# Minimum direct gap of CaZnTeSe (R3m) as a function of pressure

Calculations with PBEsol in VASP are used to find the pressure that gives CaZnTeSe (R3m) a minimum direct gap of 1.453 eV, with a tolerance of 0.010 eV. Runs are available at 0, 1.5, 3 and 6 GPa and at no intermediate or further settings.

The first run, at 0 GPa, gives 1.243 eV. The first run used a setting at one end of the available range, and the result was too low. Only settings on one side are therefore left, and 1.5 GPa was run next. It gave 1.298 eV.

A linear estimate from the last two results gives about 5.7 GPa. The closest setting that can be used is 6 GPa, and it gives 1.453 eV. This is sufficiently close to the target of 1.453 eV, so the search ends after three runs.